This exercise finds the biaxial strain in the (001) plane giving TiSiO4 (Pnc2) a band gap of 2.16 eV, within 0.02 eV. All runs are LDA calculations in GPAW 26.7.0. All structures had been relaxed beforehand with PBE. The choice of settings is limited to -3, -2, -1 and 0 %.

The search begins at −1 %, with a result of 2.28 eV. Too high, but a single point does not tell the direction. The second run, at −2 %, gives 2.40 eV. From the last two runs, a linear estimate gives roughly 0.0 %. The nearest setting is 0 %, with a result of 2.15 eV. The result lies within the tolerance, and the target of 2.16 eV is met after three runs.